# Finding the biaxial strain in its plane that gives WS2 (single layer) a chosen maximum zone-centre phonon frequency without LO shift

For WS2 (single layer), we search for the biaxial strain in its plane that brings the maximum zone-centre phonon frequency without LO shift to 417.3 cm⁻¹, accepting any result within 0.9 cm⁻¹. All runs use revPBE in SIESTA 5.4.2. Runs are available at 0, +0.75, +1.5 and +3 % and at no other settings.

The first run, at 0 %, gives 419.4 cm⁻¹. With the first run at a limit of the range and its value too high, the remaining choices all lie on one side. The run at +1.5 % yields 411.4 cm⁻¹.

Between 0 % and +1.5 % the result crosses the target, so the next run is at +0.75 %. It gives 415.1 cm⁻¹. The target of 417.3 cm⁻¹ is bracketed by the results of the adjacent settings 0 % and +0.75 %, and neither result lies within the tolerance. This ends the search without a match. The best available is 0 %, with 419.4 cm⁻¹, while a straight line between the two results gives about +0.37 % as the setting that would reach the target.